Using PBEsol in VASP, we look for the pressure at which the density of MgZn2O3 (R3) equals 4.914 g/cm³ to within 0.020 g/cm³. Keep in mind that calculations are available only at 0, 5, 10 and 15 GPa, so the answer has to be one of these settings.

A first run at 10 GPa gives 5.053 g/cm³. So far the result is too high. Recall that pressure raises the density. Following that, we try 0 GPa next and obtain 4.740 g/cm³. Fitting a straight line to the last two results suggests 5.6 GPa. Rounding to the nearest available setting, we run 5 GPa and get 4.904 g/cm³. The result lies within the tolerance, and we are done.